The task is to find, among 13 crystals of four elements, one whose electronic permittivity is 6.88 to within 0.30. Each candidate is calculated in turn with LDA in Quantum ESPRESSO 7.5.

The table below lists the minimum direct gap of each candidate, taken from earlier calculations.

| candidate | structure | minimum direct gap (eV) |
|---|---|---|
| HfSi4GeN8 | R3m | 1.458 |
| YScInN3 | Imm2 | 1.422 |
| SiGeSe2S2 | C2 | 1.593 |
| Cs2YAgF6 | Fm-3m | 3.317 |
| Ba2TiSnO6 | Fm-3m | 3.212 |
| BaSrTi2O6 | Fm-3m | 1.817 |
| YScInN3 | P3m1 | 1.932 |
| YScGaN3 | Imm2 | 1.507 |
| YScGaN3 | P3m1 | 1.657 |
| NaYAsBr | R3m | 2.012 |
| Mg2SiGeO6 | R3 | 5.101 |
| BaAgTeF | P4/nmm | 1.555 |
| Sc2AlInN4 | P2/m | 1.442 |

Earlier results for crystals of four elements suggest a trend: a larger minimum direct gap usually comes with a lower electronic permittivity. The choice of candidates follows this trend.

The first candidate is YScGaN3 (P3m1), and its electronic permittivity comes out as 9.80. That is too high, so we turn to a crystal with a larger minimum direct gap: Ba2TiSnO6, with 3.212 eV. It gives 5.26. That is too low, so we turn to a crystal with a smaller minimum direct gap: NaYAsBr, with 2.012 eV. It gives 6.88. This crystal meets the target of 6.88 within the tolerance, so it is the one we were looking for. The search took three runs.